Calculations with PBE+U in VASP are made, candidate by candidate, to find which of 11 crystals that contain oxygen reaches a maximum zone-centre phonon frequency without LO shift of 907.7 cm⁻¹ within 20.0 cm⁻¹.

The table below lists the volume per atom of each candidate, taken from earlier calculations.

| candidate | structure | volume per atom (Å³) |
|---|---|---|
| Zn6WO8 | Fm-3m | 10.8 |
| MgZnO2 | P3m1 | 11.9 |
| CsLiCrO4 | F-43m | 19.9 |
| ScAlCu2O4 | P-3m1 | 11.7 |
| CaMoPb2O6 | Fm-3m | 14.6 |
| BaTiSO2 | P4/mmm | 16.8 |
| Ba2CaMoO6 | Fm-3m | 15.3 |
| CsLiWO4 | F-43m | 22.4 |
| CsLiMoO4 | F-43m | 22.1 |
| Zr2GeO6 | C222 | 22.9 |
| ScAlIn2O4 | P-3m1 | 13.5 |

The choice is guided by earlier results for crystals that contain oxygen, in which a larger volume per atom mostly came with a higher maximum zone-centre phonon frequency without LO shift. The search starts with CaMoPb2O6, which gives 799.5 cm⁻¹. As the last value lies below the target, BaTiSO2, with a larger volume per atom of 16.8 Å³, follows. It yields 361.1 cm⁻¹. The result for BaTiSO2 moved away from the target, against the rule of thumb, so the volume per atom is not all that counts. The search is continued. A larger volume per atom is sought because the last value is too low. The candidate Zr2GeO6 (22.9 Å³) is taken and gives 946.1 cm⁻¹. A linear estimate from the last two results places the target at a volume per atom near 22.5 Å³. The closest remaining candidate is CsLiWO4, at 22.4 Å³, which yields 954.7 cm⁻¹. The value obtained for CsLiWO4 moved in the wrong direction, so the volume per atom alone does not decide the outcome. Further candidates are calculated. With the result too high, CsLiMoO4 is calculated next, as its volume per atom of 22.1 Å³ is smaller. The value obtained is 896.0 cm⁻¹. The crystal sought is thereby found, and no further candidates are examined.